**Which of the crystals of space group I-4m2 has the volume per atom we are after?**

Here we search for a volume per atom of 19.6 Å³, within 0.6 Å³, among 10 crystals of space group I-4m2. Candidates are calculated one at a time with PBE in VASP.

Each candidate comes with a known mean atomic mass, shown in this table.

```
candidate  mean atomic mass (u)
SmGa3Ag                   93.48
CeFeIrP2                  90.03
In3SbAs2                 102.68
VFeNiSi                   48.39
ErVO4                     47.03
Ga2In3As5                 85.85
KNaPdH4                   24.65
BaFeCoAs2                 80.39
B5SbAs2P2                 38.76
NbAlSi2O8                 25.34
```

Earlier results for crystals of space group I-4m2 show that those with a higher mean atomic mass mostly have a larger volume per atom. We use this to guide the choice.

Our first run is for Ga2In3As5, which gives 27.2 Å³.

The value is too high, so we choose VFeNiSi, which has a lower mean atomic mass of 48.39 u. The calculation gives 11.5 Å³.

The value is too low, so we choose BaFeCoAs2, which has a higher mean atomic mass of 80.39 u. The calculation gives 19.8 Å³.

The result is within the tolerance, and this crystal is the one the search was after.